To find the pressure that gives NbAlRu2 (Heusler) a mean nearest-neighbour distance of 2.6791 Å within 0.0009 Å, I ran RPBE calculations in GPAW. The available settings for runs are 0, 1.5, 3 and 4.5 GPa, and no others.

Run one, at 0 GPa: 2.6904 Å. The value so far is too high. Since pressure usually brings the atoms closer together, the next run was 3 GPa, which gave 2.6785 Å. The result is within the tolerance. The search is finished after two runs.